## Setting the lattice parameter a of NaNO2 (Imm2) by variation of share of Na replaced by Li

Using PBE in Quantum ESPRESSO, runs on NaNO2 (Imm2) are made at several values of share of Na replaced by Li until the lattice parameter a comes to 3.63 Å, within 0.02 Å. It should be recorded that runs were possible at 0, 33.3, 66.7 and 100 % and at no other settings.

The initial run at 33.3 % returned 3.52 Å. As the value is too low and the direction is not yet known, a second point was calculated at 66.7 %. The result was 3.40 Å. The last two results, joined by a straight line, indicate roughly 3 %. At 0 %, the closest setting, the result was 3.64 Å. The result agrees with the target of 3.63 Å within the tolerance, so no further runs are needed. The search took three runs.

The following table lists the runs in the order of their execution.

```
share replaced (%)  a (Å)
33.3                 3.52
66.7                 3.40
0                    3.64
```